Search for AlGa5Sb6 (P3m1): at what biaxial strain in the (11-20) plane is the in-plane stress equal to 1.37 GPa, within 0.20 GPa? Each run is a PBEsol calculation in VASP 6.6.1. Runs are available only at -1.5, -0.75, +0.75 and +1.5 %.

Starting at -0.75 % gives -0.81 GPa. So far the value is too low. The search moves to +0.75 % because more stretching needs more tensile stress. Result: 0.76 GPa. A straight line through the last two runs reaches the target at about +1.33 %. The nearest setting available is +1.5 %. It gives 1.43 GPa. That is close enough to 1.37 GPa. Search done after three runs.